**Picking a crystal from crystals that contain magnesium by its maximum zone-centre phonon frequency without LO shift**

Using PET-OMat-S in UPET 0.3.1, we calculate the maximum zone-centre phonon frequency without LO shift of 12 crystals that contain magnesium one by one until a value of 235 cm⁻¹, within 20 cm⁻¹, turns up.

We start from the bulk modulus of each candidate, known from earlier calculations:

| candidate | structure | bulk modulus (GPa) |
|---|---|---|
| MgZn5Te3Se3 | P3m1 | 45.0 |
| MgMn3Te4 | P-43m | 38.4 |
| MgGaB2C2 | Pmm2 | 109.3 |
| Mg2Cd2TeSe3 | Cm | 41.5 |
| MgCoO2 | Pmn2_1 | 123.5 |
| KMgBi | P4/nmm | 19.0 |
| MgTl2C2 | P-3m1 | 54.1 |
| Mg3Se2S | I-4m2 | 48.0 |
| MgGeN2 | P3m1 | 125.4 |
| MgCd2Te2S | Imm2 | 39.7 |
| Mg2FeNi4RhC2 | I4/mmm | 177.2 |
| CaMg2P2 | P-3m1 | 56.5 |

The choice is guided by earlier results for crystals that contain magnesium, where a higher bulk modulus mostly went along with a higher maximum zone-centre phonon frequency without LO shift.

The first candidate is Mg3Se2S, with a maximum zone-centre phonon frequency without LO shift of 343 cm⁻¹. The last value is too high. A lower bulk modulus points to MgCd2Te2S, at 39.7 GPa, which gives 285 cm⁻¹. The value is above the target. A lower bulk modulus is therefore sought, and MgMn3Te4 (38.4 GPa) is calculated next, giving 235 cm⁻¹. The result is close enough to 235 cm⁻¹, so we have found the crystal we were after.